This report covers a search among 15 crystals that contain tin for a density of 5.427 g/cm³ within 0.200 g/cm³. Each candidate is calculated separately with MACE-MPA-0 in MACE.

Candidates and their known mean atomic masses:

```
candidate	mean atomic mass (u)
MgSnN2 (P-6m2)	42.76
Cu4AgSn (C2)	80.13
BaAl2SnO6 (R3)	40.60
NbSn3Se2S6 (Cm)	66.61
ZrTi3Pd4Sn4 (P-43m)	94.61
BaSnP2O8 (C2/m)	37.16
NiCuPd4Sn2 (Pmmm)	98.17
MgZn2SnO4 (Cm)	42.22
NiCuPdSn (Pmmm)	86.84
ZrGe2Sn (P-4m2)	88.80
GeSnSe4 (P2_1/c)	84.54
Zr3Si4SnS2O14 (Pm)	33.03
PtSnPbC (P3m1)	133.25
Mg2Zn9SnO12 (P31m)	39.49
Cu2Ag2Au3Sn2 (P3m1)	130.13
```

In earlier results for crystals that contain tin, mean atomic masses and densities mostly moved in the same direction: a higher mean atomic mass, a higher density. This trend guides the selection here.

1. Starting with Mg2Zn9SnO12, the calculated density is 5.094 g/cm³.
2. Since the result is below target, MgSnN2 is chosen for its higher mean atomic mass of 42.76 u. It gives 5.397 g/cm³.

That matches the target of 5.427 g/cm³, so this crystal is the one sought. The search is complete after two runs.